## SrCd2As2 (P-3m1): setting mean nearest-neighbour distance by strain along [1-100] under uniaxial stress

Search over strain along [1-100] under uniaxial stress for SrCd2As2 (P-3m1). Target mean nearest-neighbour distance: 2.8289 Å ± 0.0006 Å. Method PET-MAD-S 1.6, program UPET. We can compute at 0, +1, +2 and +3 %, and at no setting in between.

First run at 0 % gives 2.8173 Å. Current result: too low. Because stretching a crystal usually moves its atoms apart, +1 % is the setting to try next. The run gives 2.8212 Å. Drawing a line through the last two results gives about +3.0 %. At +3 % the result is 2.8286 Å. Close enough to the target of 2.8289 Å. Search finished.

All runs described above are listed below in the order they were made.

\begin{tabular}{lr}
\hline
strain (\%) & mean nearest-neighbour distance (Å) \\
\hline
0 & 2.8173 \\
1 & 2.8212 \\
3 & 2.8286 \\
\hline
\end{tabular}